Selection by shear modulus among crystals of space group P3m1

Which of 14 crystals of space group P3m1 has a shear modulus of 45.59 GPa, within 4.00 GPa? The shear modulus is calculated with PET-MAD-S 1.6 in UPET 0.3.1, one candidate at a time. Earlier calculations give the following values of volume per atom for the candidates:

| candidate | volume per atom (Å³) |
|---|---|
| BeGeAs2 | 20.05 |
| AlGa2AsP2 | 21.17 |
| ZrHfN2 | 11.78 |
| GaInSb2 | 31.99 |
| K2Cd2SbP | 34.80 |
| ZrMoCS | 14.16 |
| Cd2HgSeS2 | 26.76 |
| Ga2InBi3 | 34.16 |
| Zn5Cd3S8 | 21.64 |
| Ta3VC2 | 13.11 |
| SiPbP2 | 27.73 |
| AlGaIn4N6 | 13.96 |
| Si5Ge | 20.55 |
| Mg2Zn3BeTe6 | 29.16 |

Earlier results for crystals of space group P3m1 show that a larger volume per atom mostly goes with a lower shear modulus. This guides the choice among the candidates.

1. The search starts with SiPbP2, whose shear modulus comes out as 9.17 GPa.
2. Too low, hence a smaller volume per atom. AlGa2AsP2, at 21.17 Å³, gives 45.30 GPa.

This crystal meets the target 45.59 GPa within the tolerance and ends the search after two runs.